## Matching a wanted density within crystals that contain gallium

The aim is to find which of 10 crystals that contain gallium has a density of 6.579 g/cm³ to within 0.090 g/cm³. Candidates are taken one at a time and calculated with PBEsol in VASP.

The mean atomic mass is known beforehand for all candidates and is given in the following table.

```
candidate    structure  mean atomic mass (u)
GaIn2Sb2As        C2/m                 103.0
GaCuSiSe4          I-4                  68.2
GaBAs2            P3m1                  57.6
Al2GaAu3Se6         Cm                  99.0
SrTiGaIr         F-43m                  99.4
Ga4SbAsN2         P3m1                  62.9
GaSn11              Cm                 114.6
Al3GaBiSb3        Pmm2                  90.6
Ga3AlN4           C2/m                  36.5
AlGa2SbN4        P-4m2                  43.0
```

In crystals that contain gallium, as earlier results show, the density is mostly higher when the mean atomic mass is higher. This served as our guide in the search.

The first candidate is Al3GaBiSb3, and its density comes out as 5.056 g/cm³. The last result falls short, so we go to GaSn11, where the mean atomic mass is higher (114.6 u). The calculation gives 7.287 g/cm³. A linear estimate from the last two results gives a mean atomic mass of about 107.0 u. The closest remaining candidate is GaIn2Sb2As, at 103.0 u. It gives 7.004 g/cm³. Too high, so we move to a lower mean atomic mass. The candidate Al2GaAu3Se6 has 99.0 u and gives 6.604 g/cm³. Since this crystal meets the target, we stop here.